## Bulk modulus across crystals that contain gallium: finding a suitable candidate

This search covers 12 crystals that contain gallium. The goal is a bulk modulus of 158 GPa within 4 GPa, and candidates are calculated one after another using MACE-MPA-0 in MACE.

For each candidate we already have the formation energy from previous calculations, as listed here:

```
candidate          structure  formation energy (eV/atom)
YSc3Ga3In2As9           P31m                       -0.53
KGa9Co2               P6/mmm                       -0.24
Ga2Cd3SnO8                Cm                       -1.59
Zn3Al2GaIn3O12            Cm                       -2.06
Ga2Pt           antifluorite                       -0.60
AlGa4InP6                 R3                       -0.41
Ti3Al2Ga                P2/m                       -0.44
ScGa3In4N8                Pm                       -0.34
AlGa2InO6              P-3m1                       -2.12
GaInSbN                 P3m1                        0.07
Mg6Al3GaO12               Cm                       -2.72
AlGaHg2O4              P-3m1                       -1.60
```

For crystals that contain gallium, previous results indicate that the bulk modulus mostly falls as the formation energy rises: a higher formation energy tends to mean a lower bulk modulus. The choice of candidate follows this trend. The calculation for KGa9Co2, our first candidate, returns 58 GPa. Since the value is too low, the next choice is AlGa2InO6, whose formation energy of -2.12 eV/atom is lower. It yields 175 GPa. A straight line through the last two results suggests a formation energy near -1.85 eV/atom. Zn3Al2GaIn3O12, at -2.06 eV/atom, is the nearest remaining candidate and yields 157 GPa. This crystal meets the target of 158 GPa within the tolerance, so it is the one we were looking for, found after three runs.